This search looks for the biaxial strain in the (100) plane that gives TaNbV2O10 (Pm) a strain normal to the plane of −0.98 % ± 0.30 %. The runs are made with PBEsol in the unnamed plane-wave code. Runs are possible only at -2.4, -1.2, +1.2 and +2.4 %.

The search starts at +2.4 %. The result is −2.47 %. So far the value is too low. It is known that a crystal that is stretched in a plane usually gets thinner across it. This points to −1.2 % as the next setting. The result is 1.18 %. A linear estimate from the last two runs puts the target at about +0.9 %. The closest setting on offer is +1.2 %. It gives −1.07 %. This is within the tolerance of the target. The search ends with three runs in total.